Among 12 crystals of space group P-43m that contain tellurium, the one with a band gap of 2.744 eV, within 0.090 eV, is sought. The band gap is calculated with HSE06 in VASP for one candidate at a time. Relaxed structures from r2SCAN served as input for the calculations reported here.

The candidates are listed below together with their mean atomic mass, which is known beforehand.

```
candidate,mean atomic mass (u)
MgHg3Te4,142
Y4As2Te3,99
Cd4Te3Se,114
Mg3HgTe4,98
Cd3HgTe4,131
MgZn3Te4,91
ZnBe3Te4,75
Cd4TeSe3,102
Cd4Te3S,108
Y4P2Te3,89
Y4Sb2Te3,109
MgBe3Te4,70
```

Candidates are selected using a trend found in earlier results for crystals of space group P-43m that contain tellurium: those with a higher mean atomic mass mostly have a smaller band gap.

For Cd4TeSe3, the first candidate, the calculated band gap is 1.398 eV. The last result falls short of the target. A candidate with a lower mean atomic mass is therefore calculated: ZnBe3Te4 (75 u), which yields 2.738 eV. The target is met by ZnBe3Te4, with a value of 2.738 eV. The search required two runs.